Finding the strain along [010] under uniaxial stress that gives Fe2NiPt (P2/m) a chosen Fermi velocity

We seek the strain along [010] under uniaxial stress at which Fe2NiPt (P2/m) has a Fermi velocity of 3.115 ×10⁵ m/s, to within 0.020 ×10⁵ m/s. The answer comes from LDA calculations run in FLEUR MaX-R8.1. The crystal structures were relaxed beforehand with PBE. The accessible settings are limited to -1.5, 0, +1.5 and +3 %.

The search begins at 0 %, which yields 3.002 ×10⁵ m/s. The target lies above this value. A second run at -1.5 % is needed to see which way the value moves. It returns 3.104 ×10⁵ m/s. This meets the target of 3.115 ×10⁵ m/s within the tolerance. Two runs were needed in total.